How the band gap of ScAl2InN4 (Imma) depends on thickness of a film with (110) faces

The target is a band gap of 1.182 eV for ScAl2InN4 (Imma), within 0.010 eV. I varied the thickness of a film with (110) faces and calculated each setting with PBEsol in VASP. I can only run it at 4.3, 6.5, 8.7 and 10.8 Å.

At 10.8 Å, the first result is 1.478 eV. Since the first run already used a setting at the end of the range, there was nowhere to go but back. Its value had been too high. I moved to 8.7 Å. That run gives 1.435 eV.

The last step helped, but not enough. 4.3 Å, further along, gives 1.183 eV. This one is within the tolerance. The search is finished.